At which biaxial strain in the (001) plane does the strain normal to the plane of Ba2TiSnO6 (P4/mmm) reach 0.748 %, give or take 0.070 %? Calculations with PBE in VASP can answer that. The choice is limited to the settings that can actually be calculated, namely -1, -0.5, +0.5 and +1 %.

To begin with, a run at -0.5 % gives 0.346 %.

With the current value too low, we can use a simple physical fact. A crystal that is stretched in a plane usually gets thinner across it. Following this, the search moves to -1 % and obtains 0.703 %.

That is within the tolerance, so the search ends here after two runs.